### Screening crystals that contain zinc by density

Target: a density of 5.006 g/cm³, within 0.080 g/cm³, among 16 crystals that contain zinc. Candidates were calculated one by one with SevenNet-l3i5+D3(BJ) in SevenNet. For all candidates the mean atomic mass is already available:

| candidate | structure | mean atomic mass (u) |
|---|---|---|
| Mg3Ti2ZnSi2O12 | P1 | 24.1 |
| ZnI2O6 | P3 | 46.1 |
| MgZn2Hg2Te3S2 | Pm | 100.3 |
| ZnCu2SnSeS3 | P1 | 60.8 |
| Zn3In2Te6 | P3m1 | 108.3 |
| NaZnBO3 | C2/c | 24.5 |
| Zn4Si2GeSnN8 | P1 | 38.8 |
| Zn2GeSnO6 | R3 | 41.8 |
| MgZnO2 | Cm | 30.4 |
| MgZn7O8 | R3m | 38.1 |
| Zn2AlAgO4 | I-42m | 41.2 |
| Mg3Zn2CdO6 | Cm | 34.3 |
| Mg3ZnSi2Sn2O12 | P1 | 31.2 |
| ZnIn2Te4 | I-4 | 115.1 |
| ZnSnSe2 | R3m | 85.5 |
| ZnSiO3 | Imm2 | 28.3 |

Earlier results for crystals that contain zinc suggest that the density is mostly higher where the mean atomic mass is higher, and the search uses this as a guide.

First up is MgZnO2: its density comes out at 4.201 g/cm³. Too low. A higher mean atomic mass should help, so ZnCu2SnSeS3 (60.8 u) comes next, giving 4.962 g/cm³. This crystal matches the target of 5.006 g/cm³, and the search stops.